### Crystals that contain ruthenium: a search by density of states near the Fermi level

Goal: a density of states near the Fermi level of 0.898 states/eV per atom, within 0.040 states/eV per atom. Candidates: 11 crystals that contain ruthenium. Method: WC in FLEUR, one candidate per run. Before these calculations, the structures were relaxed with PBE. The table below gives the known mean atomic mass of each candidate.

\begin{tabular}{lrr}
\hline
candidate & structure & mean atomic mass (u) \\
\hline
CoNiRu2 & Pmmm & 79.94 \\
TaZn2Ru & Heusler & 103.19 \\
RuOs & Cmmm & 145.65 \\
NiPdRuSi6 & I4mm & 48.30 \\
SrRuO3 & Cmcm & 47.34 \\
SrRuO3 & cubic perovskite & 47.34 \\
Ni2RuSn & Heusler & 84.29 \\
Ti2NbRu4Mo & Pmmm & 86.11 \\
PtRu2 & I4/mmm & 132.41 \\
NbRuN2 & P3m1 & 55.50 \\
RuSi2 & fluorite & 52.41 \\
\hline
\end{tabular}

Earlier results for crystals that contain ruthenium help here. In these, the density of states near the Fermi level is mostly higher when the mean atomic mass is higher.

1. The first candidate is TaZn2Ru. Its density of states near the Fermi level comes out as 0.433 states/eV per atom.
2. The result is below the target. We pick a crystal with a higher mean atomic mass. This is RuOs, at 145.65 u. It gives 1.458 states/eV per atom.
3. The last two results give a straight line. The target lies at a mean atomic mass of about 122.45 u. Of the candidates left, PtRu2 is closest (132.41 u). It gives 0.905 states/eV per atom.

This crystal matches the target. The search ends.